Search over thickness of a film with (11-20) faces for a target surface energy of Al3AsN2 (P3m1)

For Al3AsN2 (P3m1), I searched for the thickness of a film with (11-20) faces that brings the surface energy to 0.44 J/m² ± 0.02 J/m². All runs used PET-OMAD-S in UPET 0.3.1. In this setup, runs are possible only at 4.9, 6.5, 8.2 and 9.8 Å.

At 4.9 Å, the first result was 0.88 J/m².

Because the first result was too high at the extreme setting, only one side of the range is left to search. I took 8.2 Å next and obtained 0.54 J/m².

The last step went the right way but not far enough, so I ran 9.8 Å next. It gave 0.43 J/m².

The result lies within the tolerance of the target, so no further runs are needed.